Which of 11 crystals that contain indium has a shear modulus of 33 GPa? A deviation of up to 3 GPa is accepted. The shear modulus is computed with PET-OMat-S in UPET 0.3.1, for one crystal after another.

Earlier calculations give the mean nearest-neighbour distance for every candidate. They are listed below.

| candidate | structure | mean nearest-neighbour distance (Å) |
|---|---|---|
| YGaInAs3 | C2/m | 2.78 |
| GaIn2SbAs2 | I-4m2 | 2.65 |
| ScIn2N3 | Immm | 2.30 |
| ScInN2 | P-6m2 | 2.17 |
| MnAlInNi | P4/mmm | 2.62 |
| InAlN2 | R-3m | 2.16 |
| GaInBiSb | R3m | 2.81 |
| AlIn2As2P5 | R3m | 2.44 |
| Mg10InPb | P-62m | 3.19 |
| In2BSbAs2 | Imm2 | 2.33 |
| AlGa4InAs6 | P3m1 | 2.51 |

In earlier results for crystals that contain indium, the mean nearest-neighbour distance and the shear modulus mostly move in opposite directions. Candidates with a larger mean nearest-neighbour distance are therefore expected to have a lower shear modulus. This guides the choice.

GaIn2SbAs2 is calculated first. It gives 23 GPa. This result is too low. The next candidate therefore has a smaller mean nearest-neighbour distance. It is AlGa4InAs6, with a mean nearest-neighbour distance of 2.51 Å. Its result is 34 GPa. The sought crystal has been found. No further candidates are checked.